We ask at which biaxial strain in the (001) plane the density of Ba2TiSnO6 (P4/mmm) reaches 6.675 g/cm³, within 0.005 g/cm³, and answer this with rigid-ion Morse calculations in LAMMPS. Runs are available at -1.5, -1, -0.5 and 0 % and at no other settings.

The first run, at 0 %, gives 6.637 g/cm³. The value so far is too low. Since stretching a crystal usually lowers its density, the next run moved to -0.5 %, which gave 6.673 g/cm³. The run at -0.5 % gives 6.673 g/cm³, which meets the target, so we stop here after two runs.